The question is which of 11 crystals that contain silicon has a Debye temperature of 519 K, within 30 K. The Debye temperature is calculated with PBEsol in GPAW 26.7.0, one candidate at a time. Below is the mean atomic mass of each candidate, which is already known.

| candidate | structure | mean atomic mass (u) |
|---|---|---|
| SiSb | rock salt | 74.9 |
| Si11Sn | P-4m2 | 35.6 |
| Si3C5 | P-43m | 18.0 |
| TiMo2SiC4 | P3m1 | 39.5 |
| Mg4SiGe | P4/nmm | 33.0 |
| HfNiSi | half-Heusler | 88.4 |
| Si5Sn | P3m1 | 43.2 |
| Si7Sn | I-42m | 39.4 |
| BaSiO3 | Amm2 | 42.7 |
| SiGe3 | P-4m2 | 61.5 |
| SiC | rock salt | 20.0 |

For crystals that contain silicon, earlier results show a lower Debye temperature mostly in those with a higher mean atomic mass. The search follows this. The first candidate is TiMo2SiC4, with a Debye temperature of 478 K. The value is too low, so a lower mean atomic mass is needed. Si11Sn, at 35.6 u, gives 532 K. So this crystal is the one that was wanted, and no further candidates need to be checked.